Band gap of GaP (zinc blende) as a function of biaxial strain in the (001) plane

This section searches for the biaxial strain in the (001) plane that gives GaP (zinc blende) a band gap of 1.414 eV, with a tolerance of 0.030 eV. All runs use PBE, as implemented in CP2K. The available settings are limited to 0, +0.8, +1.6 and +2.4 %.

At 0 %, the first run yields 1.469 eV. The value from the first run, at the end of the range, is too high. The search therefore continues on the one remaining side with +1.6 %, which yields 1.212 eV. The target lies between the results at 0 % and +1.6 %, so the next run is at +0.8 %, between the two. It gives 1.339 eV. Since 1.414 eV falls between the results for the neighbouring settings 0 % and +0.8 %, and neither result is within the tolerance, no setting is accepted. The closest is 0 %, with 1.469 eV. A straight line through both results meets the target at about +0.34 %.